Matching an energy above the bulk specification within sheets that contain iodine

This memo reports a search among 11 sheets that contain iodine for one with an energy above the bulk of 0.483 J/m², to within 0.020 J/m². Candidates are calculated one after another with PBE+D3(BJ) using GPAW.

The table below lists the mean nearest-neighbour distance of each candidate, taken from earlier calculations.

```
candidate            form  mean nearest-neighbour distance (Å)
GaCuI4       single layer                                 2.81
Sb2I3Cl3         2 layers                                 2.82
Sc2Bi2As3I3  single layer                                 2.79
IrAsI            2 layers                                 2.56
HgI2             3 layers                                 2.84
Cd2I3Cl          2 layers                                 2.87
LaYC2I2      single layer                                 2.30
PtPI         single layer                                 2.56
MgI2             2 layers                                 2.92
ZrPI         single layer                                 2.70
Zn2PI            3 layers                                 2.41
```

Guided by earlier results for sheets that contain iodine, where a larger mean nearest-neighbour distance mostly came with a lower energy above the bulk, the search picks candidates accordingly.

Sc2Bi2As3I3 was calculated first and gives 0.444 J/m². The value is below target. A smaller mean nearest-neighbour distance should help, so ZrPI (mean nearest-neighbour distance 2.70 Å) was run next and gives 0.479 J/m². The crystal meets the requirement, so no further candidates are checked. Total: two runs.